Question: which of the 13 crystals that contain aluminium reaches a bulk modulus of 50.9 GPa, within 6.0 GPa? It is answered by calculating one candidate at a time with SevenNet-l3i5 in SevenNet.

Known formation energies of the candidates, from earlier calculations, are listed below.

| candidate | formation energy (eV/atom) |
|---|---|
| KAlRu2O6 (Imm2) | -1.3646 |
| TiTaAl2 (Pmmm) | -0.3532 |
| ScAlCu2O4 (C2/m) | -2.1788 |
| Al2WMoN4 (P3m1) | -0.6130 |
| Zn2Al3GaO8 (Cm) | -2.2569 |
| Al5Sb2As2P (Imm2) | -0.3639 |
| La2AlGaO6 (R-3) | -2.9905 |
| Sr5AlHg4 (P4/mmm) | -0.4457 |
| Al3Cu3Ru2 (P-6m2) | -0.1631 |
| YScAl2N4 (P2/m) | -1.3537 |
| Ti3Ta3Al2C4 (P3m1) | -0.7496 |
| AlGa3Pb2O8 (P1) | -1.8754 |
| Al8Cu2PtRu (C2) | -0.4658 |

Guide for the choice: in earlier results for crystals that contain aluminium, the bulk modulus is mostly lower where the formation energy is higher.

The search begins with Sr5AlHg4, which gives 29.2 GPa.

Below the target: a lower formation energy is needed, and Ti3Ta3Al2C4, at -0.7496 eV/atom, gives 183.9 GPa.

From the last two results, a linear estimate points to a formation energy of about -0.4883 eV/atom. Of the remaining crystals, Al8Cu2PtRu, at -0.4658 eV/atom, is nearest. It gives 113.4 GPa.

Result: no crystal found. From the results so far and the rule that guided the search, the wanted crystal should have a formation energy between -0.4658 eV/atom and -0.4457 eV/atom, yet none of the untried candidates falls in that range. The closest result was that of Sr5AlHg4, with 29.2 GPa.